The task is to find, among 9 crystals of three elements, a crystal whose Debye temperature is 579.0 K to within 20.0 K. Candidates are computed one by one with MACE-MPA-0 in MACE 0.3.16.

Earlier calculations give the following values of mean nearest-neighbour distance for the candidates.

| candidate | mean nearest-neighbour distance (Å) |
|---|---|
| MnFe2Co (R-3m) | 2.485 |
| TaMoC2 (P-3m1) | 2.233 |
| Ag2PbTe3 (Cc) | 2.799 |
| Sn2As2O7 (P2_1/c) | 1.791 |
| ZnNiBi2 (P-3m1) | 2.700 |
| MgZnO2 (Cmmm) | 1.968 |
| Fe5Ni4Pt3 (Pm) | 2.592 |
| MnPtGe (P4_2/mmc) | 2.616 |
| ZnSiO3 (Pnma) | 1.851 |

Earlier results for crystals of three elements show that those with a larger mean nearest-neighbour distance mostly have a lower Debye temperature. This guides the choice of the next candidate. We start with Ag2PbTe3, whose Debye temperature comes out as 84.4 K. Too low. The next candidate, ZnSiO3, has a smaller mean nearest-neighbour distance (1.851 Å) and gives 782.1 K. The linear estimate from the last two results places the target near a mean nearest-neighbour distance of 2.127 Å. The closest remaining candidate is TaMoC2, at 2.233 Å, which yields 590.2 K. The search is therefore over: this crystal meets the requirement.